We determine the biaxial strain in the (100) plane for which the density of Nb4N3 (I4/mmm) equals 8.06 g/cm³ within 0.03 g/cm³, and we do so by running PBEsol calculations in Quantum ESPRESSO. Our runs are limited to the settings 0, +1, +2 and +3 %.

The first run, at 0 %, gives 8.41 g/cm³. So far the result is too high. We know that stretching a crystal usually lowers its density. This points to +2 %, which yields 8.14 g/cm³. Drawing a straight line through the last two results, we place the target at about +2.6 %. At +3 %, the nearest setting we can use, the result is 8.01 g/cm³. Settings +2 % and +3 % sit next to each other, and their results enclose 8.06 g/cm³. Neither one is close enough, so the search ends without a match. The nearest result comes from +3 % (8.01 g/cm³). Interpolating linearly between them gives about +2.6 %.